# A worked example: setting the lattice parameter c of Si3Ge3N8 (R-3m) through the share of Si replaced by Sn

This section shows how the share of Si replaced by Sn needed for a lattice parameter c of 15.1299 Å in Si3Ge3N8 (R-3m) can be found by calculation. We accept a deviation of 0.0600 Å and use PET-OMAD-S in UPET 0.3.1. It should be kept in mind that runs are possible at 0, 33.3, 66.7 and 100 % and at no other settings.

The first run, at 66.7 %, gives 14.5671 Å. The value is below the target, but one run alone does not show which way to move. A second run at 0 % yields 13.8326 Å. The last step went the wrong way, so we turn to the other side and try 100 %. This gives 15.1260 Å. The result meets the target of 15.1299 Å within the tolerance, and no further runs are needed.